Finding the strain along [0001] under uniaxial stress that gives InAlN2 (P3m1) a chosen volume per atom

For InAlN2 (P3m1), the volume per atom is to reach 13.144 Å³, within 0.010 Å³. The strain along [0001] under uniaxial stress needed for this is found with PET-OMat-S calculations in UPET 0.3.1. Values can be obtained at -4.5, -3, -1.5 and 0 %, but not in between.

At 0 %, the first run gives 13.249 Å³. So far the value is too high. It is known that stretching a crystal usually gives it more volume. The search therefore moves to -1.5 %, which gives 13.144 Å³. That is within the tolerance, so no further run is needed.